Among 9 crystals that contain tellurium, one with a Debye temperature within 2.00 K of 190.90 K is sought. Calculations are performed with PET-OMAD-S in UPET 0.3.1 for a single candidate at a time.

Earlier calculations provide the mean nearest-neighbour distance for every candidate, as given in the following table.

| candidate | mean nearest-neighbour distance (Å) |
|---|---|
| Pb6TeSe2S3 (C2/m) | 2.9705 |
| AuSbTe2 (R3m) | 2.8720 |
| KLiCdTe2 (I-4m2) | 3.0191 |
| HgTe (rock salt) | 2.9996 |
| Sc2PbTe4 (Pnma) | 2.9207 |
| ZnCdTeSe (Pmm2) | 2.5620 |
| ZnSn4Te5 (I4/mmm) | 2.9878 |
| MgCd3Te4 (P-43m) | 2.7968 |
| Zn3HgTe4 (P-43m) | 2.6614 |

Earlier results for crystals that contain tellurium show that those with a larger mean nearest-neighbour distance mostly have a lower Debye temperature. This guides the choice of candidates. The search begins with KLiCdTe2, which gives 139.28 K. The value is below the target. A smaller mean nearest-neighbour distance is therefore sought, and ZnCdTeSe (2.5620 Å) is calculated next, giving 197.32 K. A linear estimate from the last two results places the target near a mean nearest-neighbour distance of 2.6126 Å. The nearest remaining candidate is Zn3HgTe4, with 2.6614 Å, which yields 189.88 K. The search among the crystals is therefore complete, with this crystal meeting the target of 190.90 K.